### Finding the share of Sb replaced by Bi that gives B4SbAsP2 (Pmm2) the wanted lattice parameter c

To find out at which share of Sb replaced by Bi the lattice parameter c of B4SbAsP2 (Pmm2) equals 4.778 Å within 0.003 Å, a series of PBEsol runs was made in VASP 6.6.1. The available runs cover 0, 33.3, 66.7 and 100 %, and nothing in between or beyond.

The search begins at 66.7 %, with a result of 4.816 Å. This is too high. A single run can't tell us which way to move, so the next run is at 100 %, giving 4.837 Å.

Going by a straight line through the last two runs, the target should be at about 6 %. Running at the nearest setting, 0 %, gives 4.779 Å. That is within the tolerance, so the search stops here.